Calculations with PET-OMat-S in UPET 0.3.1 were performed for one candidate at a time, to identify which of 12 crystals that contain nickel has a transverse speed of sound of 2.616 km/s within 0.030 km/s. The candidates and their mean nearest-neighbour distances, as obtained in earlier calculations, are as follows.

| candidate | structure | mean nearest-neighbour distance (Å) |
|---|---|---|
| Mg4CoNiIr10B4 | P4/m | 2.30 |
| NiAu3 | Cu3Au type | 2.84 |
| Fe4Ni2PdPt | Pmm2 | 2.59 |
| MnFeNi5Ru | Pmm2 | 2.50 |
| Ti4CoNiCu2 | P2_1/m | 2.54 |
| Co2Ni9Pt | P4/mmm | 2.47 |
| Ni2Mo | P6_3/mmc | 2.45 |
| Co2Ni3PdRu2 | Pmm2 | 2.55 |
| FeCoNiCu | Pmn2_1 | 2.49 |
| Co4Ni3Cu | P-4m2 | 2.46 |
| ZnNiC2O6 | R-3 | 1.46 |
| Al6NiPtRh4 | P4/mmm | 2.59 |

Among crystals that contain nickel, a larger mean nearest-neighbour distance has mostly gone with a lower transverse speed of sound in earlier results, and the selection was made accordingly.

The calculation for Co4Ni3Cu, taken first, yields 3.096 km/s. The value lies above the target. NiAu3, whose mean nearest-neighbour distance is larger at 2.84 Å, was calculated next and gives 1.226 km/s. A straight line through the last two points reaches the target at a mean nearest-neighbour distance of about 2.56 Å. Among the candidates not yet calculated, Co2Ni3PdRu2 (2.55 Å) is closest and yields 2.922 km/s. The result is too high. The next candidate, Fe4Ni2PdPt, has a larger mean nearest-neighbour distance (2.59 Å) and gives 2.632 km/s. The result matches the target of 2.616 km/s within the tolerance, so this is the crystal sought.